Calculations with G0W0@PBE in VASP 6.6.1 determine the strain along [11-20] under uniaxial stress at which Li2ZrN2 (P-3m1) has a minimum direct gap of 3.350 eV, to within 0.007 eV. The calculations use structures relaxed earlier with PBEsol. Runs are available only at -1.5, 0, +1.5 and +3 %.

The search begins at 0 %, with a result of 3.307 eV. The value is too low, and one run does not show the direction. A second run at +3 % gives 3.349 eV. The target is 3.350 eV, and this result is within tolerance. The search ends after two runs.